The aim is an in-plane stress of -9.86 GPa for HfTiSi4 (Amm2), with a tolerance of 0.90 GPa. The required biaxial strain in the (001) plane is located by a series of PBE calculations in VASP 6.6.1. The settings considered here are restricted to -3, -1.5, +1.5 and +3 %.

The search is begun at +1.5 %, where 4.29 GPa is found. It is known that more stretching needs more tensile stress. With the current value too high, the calculation was therefore repeated at -3 %, which yielded -10.29 GPa. This lies within the tolerance, and the search was concluded after two runs.